On the strain along [1-100] under uniaxial stress required for a prescribed volume per atom of GaAs (wurtzite)

For GaAs (wurtzite), the strain along [1-100] under uniaxial stress is sought that yields a volume per atom of 22.919 Å³, with a tolerance of 0.010 Å³. Answers are obtained from PBEsol calculations carried out with GPAW. Calculations could be carried out only at -2.4, -1.6, -0.8 and 0 %.

A first calculation is made at 0 %, giving 23.015 Å³. The value obtained so far is too high. Since stretching a crystal usually gives it more volume, the next run used -0.8 %, which gave 22.917 Å³. The value thus meets the target of 22.919 Å³ within the stated tolerance, and the search ends here after two runs.